**Which of the sheets that contain tellurium has the wanted electron affinity**

Our target is an electron affinity of 4.895 eV, with a tolerance of 0.030 eV, somewhere among 11 sheets that contain tellurium. We calculate the candidates one by one with rVV10 in VASP.

We start from the band gap of the candidates, taken from earlier calculations and collected in the table below.

```
candidate                  form  band gap (eV)
WMoTe4                 4 layers           0.83
As2Te2S     parallel, Te over S           0.66
HfTiGe2Te8         single layer           0.46
GeBiTe3                4 layers           0.18
Sc4Te5Se           single layer           0.42
WMoTe3S                2 layers           0.97
Bi2Te3             single layer           0.80
InGeTe3                2 layers           0.45
MoTe2                  4 layers           0.76
SiBiTe3                3 layers           0.74
CrSiTe3            single layer           0.52
```

In earlier results for sheets that contain tellurium, the electron affinity has mostly been smaller where the band gap is larger, so the band gap serves as a guide for picking candidates.

First up is HfTiGe2Te8, with a result of 4.336 eV. The result is below the target. We move to a crystal with a smaller band gap, GeBiTe3 at 0.18 eV, and obtain 4.901 eV. Since this matches 4.895 eV within the tolerance, the search ends with this crystal.